**Determination of the share of Ga replaced by In that yields a prescribed transverse speed of sound in Ga3AsP2 (Cc)**

At which share of Ga replaced by In does the transverse speed of sound of Ga3AsP2 (Cc) come to 2.902 km/s, within 0.020 km/s? This is determined below with PET-OMat-S in UPET. The settings considered here are restricted to 33.3, 66.7, 83.3 and 100 %.

Starting at 66.7 %, the calculation gives 2.661 km/s.

The value is too low. To determine which way the setting should be changed, a further run is performed at 100 %, which gives 2.477 km/s.

From a straight line through the two most recent results, the target is expected at about 23 %. The run is made at 33.3 %, the nearest available setting, and gives 2.897 km/s.

With this value, the target of 2.902 km/s is met within the tolerance, so the search was ended after three runs.